# A screen of crystals that contain indium for a chosen mean nearest-neighbour distance

Among 12 crystals that contain indium, we look for a mean nearest-neighbour distance of 2.32 Å. A deviation of up to 0.02 Å is accepted. Candidates are calculated one by one with r2SCAN+rVV10, using VASP. The table below gives the mean atomic mass of all candidates. These values are known beforehand.

```json
[
  {"candidate": "AlIn2P3", "structure": "P3m1", "mean atomic mass (u)": 58.3},
  {"candidate": "In2SbP", "structure": "P-4m2", "mean atomic mass (u)": 95.6},
  {"candidate": "In2Sn", "structure": "antifluorite", "mean atomic mass (u)": 116.1},
  {"candidate": "In4AsPN2", "structure": "P-42m", "mean atomic mass (u)": 74.1},
  {"candidate": "InGeTe3", "structure": "P-31m", "mean atomic mass (u)": 114.0},
  {"candidate": "Al2In2SbP3", "structure": "Pm", "mean atomic mass (u)": 62.3},
  {"candidate": "LiInO", "structure": "P4/mmm", "mean atomic mass (u)": 45.9},
  {"candidate": "AlIn2SbAs2", "structure": "Imm2", "mean atomic mass (u)": 88.0},
  {"candidate": "InAlSb2", "structure": "P-4m2", "mean atomic mass (u)": 96.3},
  {"candidate": "InHO2", "structure": "Pmn2_1", "mean atomic mass (u)": 37.0},
  {"candidate": "Al2Ga2In4Se5S3", "structure": "Pm", "mean atomic mass (u)": 71.5},
  {"candidate": "In2TeSe", "structure": "P3m1", "mean atomic mass (u)": 109.1}
]
```

In crystals that contain indium, mean atomic mass and mean nearest-neighbour distance mostly rise together: a higher mean atomic mass goes with a larger mean nearest-neighbour distance. Earlier results show this, and we use it here.

1. The search begins with InHO2, which gives 1.43 Å.
2. This is too low. So the next crystal should have a higher mean atomic mass. We take In2SbP, with mean atomic mass 95.6 u. It gives 2.64 Å.
3. A straight line through the last two results puts the target at a mean atomic mass of about 80.1 u. Of the remaining candidates, In4AsPN2 comes nearest (74.1 u). It gives 2.31 Å.

That matches the target. The search stops here.